Which biaxial strain in the (0001) plane gives SiGe2Sn (R3m) a strain normal to the plane of -0.6 %, within 0.1 %? We find out by calculation with rev-vdW-DF2 in VASP. Runs are available only at -3, -1.5, +1.5 and +3 %.

At +3 %, the first run yields -1.3 %.
At this point the value is too low. A known fact helps here: a crystal that is stretched in a plane usually gets thinner across it. It points the search toward -1.5 %. The value for -1.5 % is 0.7 %.
A linear estimate from the last two runs points to about +1.4 %. The closest setting we can use is +1.5 %. The result there is -0.6 %.
This meets the target within the tolerance. The search took three runs.